For AlNi2Cu4Pt (R-3m), the pressure is sought at which the lattice parameter a comes to 4.067 Å (within 0.004 Å). Calculations with MACE-MPA-0 in MACE were used for this. The available settings are limited to 0, 3, 6 and 12 GPa.

The initial run was done at 0 GPa and yields 4.116 Å. The value so far is too high. Since pressure usually shortens the lattice parameters, the next run uses 3 GPa, which gives 4.092 Å.

A linear estimate from the last two runs puts the target at about 6.1 GPa. The closest setting available, 6 GPa, was used and gives 4.069 Å. With this, the tolerance is satisfied and the search was stopped.